The task was to find the biaxial strain in the (010) plane at which the minimum direct gap of Sn4AsClF4 (Cm) reached 1.136 eV, within 0.008 eV. This was determined with HSE06@PBE calculations in GPAW. All calculations used structures previously relaxed at the rev-vdW-DF2 level. The calculations could be set up at 0, +1, +2 and +3 % and at no other settings.

The first run, at 0 %, gave 1.037 eV.

The initial setting was at one end of the range, and the result was too low. All remaining candidates lay on one side of it. The next run used +1 % and gave 1.089 eV.

A straight line through the last two runs reached the target at about +1.9 %. The nearest available setting was +2 %, which gave 1.141 eV.

The tolerance was met, and the search ended here.